The question is at which strain along [001] under uniaxial stress the volume per atom of Al4Sb2AsP (Cm) reaches 25.34 Å³, within 0.04 Å³. Calculations with PBEsol in SIESTA 5.4.2 answer it. Runs are available only at the following settings: -3, -1.5, 0, +1.5 and +3 %.

A first calculation at +1.5 % yields 25.59 Å³.

The value so far is too high. It is known that stretching a crystal usually gives it more volume. The next setting is chosen on the side this points to. That setting is -1.5 %. It gives 25.23 Å³.

A straight line through the last two runs reaches the target at about -0.6 %. The nearest available setting is 0 %. It gives 25.41 Å³.

Between -1.5 % and 0 % there is no further setting. Their results enclose the target of 25.34 Å³. Each misses the tolerance. The best available result is 25.41 Å³, from 0 %. Interpolating linearly gives about -0.6 % for the target.

Every run is listed in the table that follows. The rows keep the order in which the runs were made.

| strain (%) | volume per atom (Å³) |
|---|---|
| 1.5 | 25.59 |
| -1.5 | 25.23 |
| 0 | 25.41 |